## Search among crystals of space group Pm-3m for a given shear modulus

A shear modulus of 28 GPa, with a tolerance of 3 GPa, is to be found among 12 crystals of space group Pm-3m. Each candidate is calculated separately with PBEsol in VASP.

Earlier calculations provide volume per atom for all candidates, as summarised below.

| candidate | volume per atom (Å³) |
|---|---|
| Mg8Ge3Sn | 22.433 |
| LaLu3S4 | 20.360 |
| Y3CdN | 21.673 |
| Y3ScP4 | 21.091 |
| Rb3AgBr4 | 35.380 |
| NaLi3H4 | 9.584 |
| Co3PbN | 11.494 |
| Mg3BiH3 | 21.083 |
| Ca4Te3Se | 29.878 |
| K4IBr3 | 37.483 |
| Sr3CaSe4 | 28.821 |
| Fe3PdN | 10.969 |

Earlier results for crystals of space group Pm-3m indicate that those with a larger volume per atom mostly have a lower shear modulus, and the choice was guided by this.

The first candidate is LaLu3S4, for which a shear modulus of 43 GPa is obtained.

To bring the result down, Mg8Ge3Sn was tried, having a larger volume per atom of 22.433 Å³. It gives 38 GPa.

From a straight line through the two most recent results, a volume per atom of about 26.579 Å³ is expected to meet the target. Sr3CaSe4, with 28.821 Å³, is nearest among those left and yields 30 GPa.

This crystal meets the tolerance and is the one that was looked for.